Matching a target formation energy within a set of crystals that contain platinum

Using GPAW with PBEsol, we go through 13 crystals that contain platinum, one at a time, to find a formation energy of −0.299 eV/atom within 0.040 eV/atom. Here is the volume per atom of each candidate, as found in earlier calculations.

| candidate | structure | volume per atom (Å³) |
|---|---|---|
| Co9Ni2Pt | P4/mmm | 10.93 |
| Al4Pt | Ccce | 17.52 |
| Pt2BC2 | I4/mmm | 10.33 |
| LiAgPtH2 | C2/c | 10.71 |
| FeCo3Ni3Pt | P-4m2 | 11.22 |
| Pt2Mo | Immm | 14.86 |
| Ti4PdPt3Si2Sn2 | Cmm2 | 17.94 |
| Ti4PdPt3Si4 | P-43m | 16.58 |
| LaPt2SiGe | Pmm2 | 18.51 |
| Co3PtSi4 | R3 | 11.55 |
| MnCoPt6 | P4/mmm | 14.37 |
| AlIn3Pt2 | Cmmm | 20.40 |
| Al3Ni2Pt | Cmmm | 12.71 |

We let earlier results for crystals that contain platinum guide the choice. In those, the ones with a larger volume per atom mostly have a lower formation energy.

1. Our first calculation is for Co9Ni2Pt, and it gives a formation energy of −0.004 eV/atom.
2. Too high. We move to Al3Ni2Pt, whose volume per atom is larger at 12.71 Å³, and get −0.747 eV/atom.
3. Linear estimate from the last two results: a volume per atom of about 11.64 Å³. The nearest remaining candidate is Co3PtSi4, with 11.55 Å³, and it gives −0.596 eV/atom.
4. The value falls short, so we look for a smaller volume per atom. FeCo3Ni3Pt has 11.22 Å³ and gives −0.035 eV/atom.

After four runs, the search ends without a match. Judging by the results so far and the rule that guided the search, the crystal we want should have a volume per atom between 11.22 Å³ and 11.55 Å³, but none of the untried candidates falls in that range. The closest result came from FeCo3Ni3Pt, at −0.035 eV/atom.